### A screen of crystals that contain oxygen by elastic constant C11

We looked for a crystal among 15 crystals that contain oxygen whose elastic constant C11 is 166.53 GPa, with a tolerance of 7.00 GPa. Each candidate was calculated in turn with SevenNet-l3i5 in SevenNet.

For each candidate, the volume per atom is known from previous calculations:

| candidate | volume per atom (Å³) |
|---|---|
| Lu4Ti3O12 (R-3) | 11.309 |
| Ba2SrZr3O9 (P4/mmm) | 15.199 |
| TiCd2SiO6 (P4/mmm) | 10.563 |
| Rb2Zr2O5 (P4/mmm) | 17.347 |
| Sr4CaO5 (I4/m) | 16.953 |
| GdInO3 (P-3m1) | 13.630 |
| La2ScGaO6 (Fm-3m) | 12.677 |
| SiCO4 (F-43m) | 13.489 |
| Mn2SiO4 (spinel) | 11.049 |
| TaNbAg2O6 (R-3) | 12.565 |
| TiBiO3 (cubic perovskite) | 12.320 |
| Ba3HfSn2O9 (P-3m1) | 14.718 |
| Mg2ZrSnO6 (P4/mmm) | 13.567 |
| GeSnO3 (cubic perovskite) | 13.127 |
| MnZnSO (P3m1) | 17.029 |

Our choice was guided by earlier results for crystals that contain oxygen, where those with a larger volume per atom mostly have a lower elastic constant C11.

For TiCd2SiO6, our first candidate, we get an elastic constant C11 of 350.06 GPa. The result is too high. Sr4CaO5, with a volume per atom of 16.953 Å³, is a candidate with a larger volume per atom, and it gives 164.14 GPa. This matches 166.53 GPa within the tolerance, so the search is over.